**Screening of crystals that contain silicon by band gap**

This section searches 13 crystals that contain silicon for a band gap of 0.67 eV, with a tolerance of 0.07 eV. Each candidate is calculated in turn with MS2 using GPAW 26.7.0. Before these calculations, all structures were relaxed with r2SCAN. The mean atomic mass of each candidate is already known and is listed below.

| candidate | structure | mean atomic mass (u) |
|---|---|---|
| SiSn | R-3m | 73.4 |
| ZrSi | Cmmm | 59.7 |
| TiSiC2 | P3m1 | 25.0 |
| SiGe | Imm2 | 50.4 |
| SiC5 | P3m1 | 14.7 |
| SiSn | wurtzite | 73.4 |
| TiSiC2 | P-4m2 | 25.0 |
| Si11Ge5 | Pm | 42.0 |
| Co3PtSi2Sn2 | Pm | 83.2 |
| Rb4SiO4 | P-1 | 48.2 |
| W4Si7Ge | Imm2 | 83.7 |
| V2Si3Ge | C2 | 43.1 |
| SiSn | rock salt | 73.4 |

Within crystals that contain silicon, earlier results link a higher mean atomic mass to a smaller value of band gap in most cases. The candidates are chosen accordingly.

1. First, V2Si3Ge is calculated, giving a band gap of 0.00 eV.
2. Too low a value calls for a lower mean atomic mass, so TiSiC2 (P3m1) (25.0 u) follows. It gives 1.23 eV.
3. To bring the value down, the next candidate is Si11Ge5, with a higher mean atomic mass of 42.0 u. Its result is 0.62 eV.

With this result the search for a crystal matching 0.67 eV is complete.